Determination of the strain along [0001] under uniaxial stress at which NaLiB2C2 (P-6m2) attains a target minimum direct gap

For NaLiB2C2 (P-6m2), the strain along [0001] under uniaxial stress giving a minimum direct gap of 0.50 eV, with a tolerance of 0.02 eV, was searched for. The calculations were carried out at the PBEsol level using VASP 6.6.1. For this search, computations are limited to the settings 0, +1, +2 and +3 %.

A first calculation was made at 0 %, yielding 0.95 eV. A value above the target was obtained in the first run, which used a setting at one end of the range. The search is therefore continued on the one remaining side, with +1 %. The result is 0.80 eV. A straight line through the last two runs reaches the target at about +3.0 %. The nearest available setting, +3 %, was used next and gave 0.50 eV. The value of 0.50 eV at +3 % satisfies the target. The search was ended after three runs.